I look for a density of states near the Fermi level of 0.6 states/eV per atom, within 0.1 states/eV per atom, among 12 crystals of space group P4/mmm that contain nickel. The calculations are done with LDA in GPAW 26.7.0, one crystal at a time. The crystal structures had been relaxed beforehand with a different method, PBEsol. The following table gives the mean atomic mass of the candidates, which is known beforehand.

```
candidate	mean atomic mass (u)
Al4NiCu3	44.66
FeNi6Pt	75.39
Al2CoNi	42.90
NiAg	83.28
NiRu	79.88
Hf2NiIr	151.97
Al5NiW2	70.16
FeNi2Pd	69.91
Al4Ni3Pt	59.89
Y2NiSiS6	45.70
Al2NiRu	53.43
TiCo2Ni	56.11
```

Within crystals of space group P4/mmm that contain nickel, earlier results point to a trend: the mean atomic mass and the density of states near the Fermi level mostly increase together. I choose the next candidate with this in mind.

My first choice is Hf2NiIr, with a result of 0.8 states/eV per atom. The result is too high. The next candidate should have a lower mean atomic mass, so I take NiAg, with 83.28 u, and obtain 1.5 states/eV per atom. With NiAg the value went the wrong way, contrary to the rule of thumb. Clearly the mean atomic mass does not decide everything, and the search continues. Since the value lies above the target, I choose a crystal with a lower mean atomic mass. This is Al2CoNi (42.90 u), which gives 0.6 states/eV per atom. This is close enough to the target of 0.6 states/eV per atom, so I stop here with this crystal after three runs.